This page tracks a search for the biaxial strain in the (0001) plane that brings the volume per atom of Ir (hcp) to 14.51 Å³ within 0.02 Å³, with each run done in SevenNet at the SevenNet-0 level. Runs are only possible at the following settings: -3, -2, -1 and 0 %.

Starting from 0 %, the result is 14.58 Å³.

Our current value is too high. Physics points the way here: stretching a crystal usually gives it more volume. Following that, we moved to −1 % and obtained 14.46 Å³. The search ends without a setting that meets the tolerance. The target of 14.51 Å³ lies between the results for the neighbouring settings −1 % and 0 %, but neither comes close enough. The nearer of the two is −1 %, with 14.46 Å³, and a straight line between the two results reaches the target at about −0.6 %.